The question was at which biaxial strain in the (100) plane the Drude plasma energy of CaCuO2 (P4/mmm) comes to 4.385 eV, within 0.004 eV. We answered it with PBEsol calculations in the unnamed code. Runs can be performed at -1, 0, +1 and +2 %, and at no other setting.

At 0 %, the first calculation gave 4.356 eV. The result fell short of the target. A second run at +2 % was needed to see which way to move, and it gave 4.295 eV. The last two runs define a straight line that meets the target at roughly -1.0 %. The nearest setting we could use was -1 %, and it gave 4.383 eV. This meets the tolerance. In total, the search required three runs.

The runs described in this section are listed below in the order of execution.

| strain (%) | Drude plasma energy (eV) |
|---|---|
| 0 | 4.356 |
| 2 | 4.295 |
| -1 | 4.383 |